Calculations with PET-OMAD-S in UPET are used to find the strain along [010] under uniaxial stress at which the volume per atom of Sr4ScNbO8 (C2/m) equals 14.451 Å³ to within 0.007 Å³. The available settings are limited to -0.5, 0, +0.5 and +1 %, and no runs are possible in between.

A first run at −0.5 % gives a value of 14.405 Å³. The result so far is too low, and stretching a crystal usually gives it more volume. On that basis the search continues with 0 %, which returns 14.450 Å³. This is within tolerance of the target, and the search ends.